## Looking through crystals that contain sulfur for the effective hole mass we are after

Take 12 crystals that contain sulfur. We look for an effective hole mass of 0.398 mₑ, with a tolerance of 0.010 mₑ. We calculate one crystal after another with GLLB-SC in GPAW 26.7.0. The atoms were not relaxed in these runs. That step had been done before, with PBEsol. We start from what earlier calculations give us. That is the band gap of every candidate, listed below.

| candidate | structure | band gap (eV) |
|---|---|---|
| ZnCdSeS | R3m | 2.3 |
| Pb6Te3Se2S | P3m1 | 1.2 |
| ZnHgSeS | P3m1 | 1.0 |
| B2CS | R3m | 1.8 |
| ZrTiS4 | I-4 | 2.8 |
| CdS | wurtzite | 2.5 |
| MgHg2PbS4 | P3m1 | 1.4 |
| Zn3CdS4 | P-43m | 3.2 |
| MgZn5Te3S3 | P3m1 | 1.1 |
| CuBS2 | I-42d | 3.1 |
| MgZn2S3 | I-4m2 | 4.3 |
| Zn3BeS4 | P3m1 | 4.3 |

Earlier results give us a hint for crystals that contain sulfur. Those with a larger band gap mostly have a larger effective hole mass as well. We let this guide the choice.

The first candidate is MgZn5Te3S3. Its effective hole mass comes out at 0.306 mₑ. That is too low. So we want a crystal whose band gap is larger. We take MgHg2PbS4, with a band gap of 1.4 eV. It gives 0.389 mₑ. That result falls inside the tolerance. The search ends here with this crystal, after two runs.